The task is to find which of 13 single layers has a minimum direct gap of 5.42 eV, within 0.20 eV. The minimum direct gap is calculated for one candidate at a time with LAK in VASP 6.6.1.

We start from the mean nearest-neighbour distance of the candidates, taken from earlier calculations and collected in the table below.

```
candidate	mean nearest-neighbour distance (Å)
BiBr3	2.9112
ScGe2SbS5	2.6767
ScSbTe2Se	2.9349
ScSbTe2S	2.8467
CdCl2	2.6813
ZnCl2	2.4841
InSbTe2S	2.8959
W3MoTe8	2.7458
InGe2SbS5	2.6900
LiBiCl4	2.6587
SbAsTe2Se	2.9338
WTeSe	2.6194
Sb2Se3	2.8771
```

Earlier results for single layers show that those with a larger mean nearest-neighbour distance mostly have a smaller minimum direct gap. This guides which candidate to try next.

1. We start with ScSbTe2S, which gives 1.31 eV.
2. That is too low, so the next candidate has a smaller mean nearest-neighbour distance: ZnCl2, with 2.4841 Å. It gives 5.55 eV.

That settles it after two runs: this crystal is the one we were looking for.